## Ga2In6Se5S3 (P3m1): effective hole mass against strain along [1-100] under uniaxial stress

The effective hole mass of Ga2In6Se5S3 (P3m1) should come to 0.14 mₑ, within 0.01 mₑ. Runs with PBE+D3(BJ) in VASP search for the strain along [1-100] under uniaxial stress that gives it. Settings are limited to -3, -1.5, 0 and +1.5 %.

A first run at 0 % yields 0.18 mₑ. Too high. One run gives no direction, so the second is at -1.5 %, giving 0.20 mₑ. The last step moved away from the target, so the search turns to +1.5 %, on the other side. It gives 0.15 mₑ. This meets the target of 0.14 mₑ within tolerance, and no further runs are needed.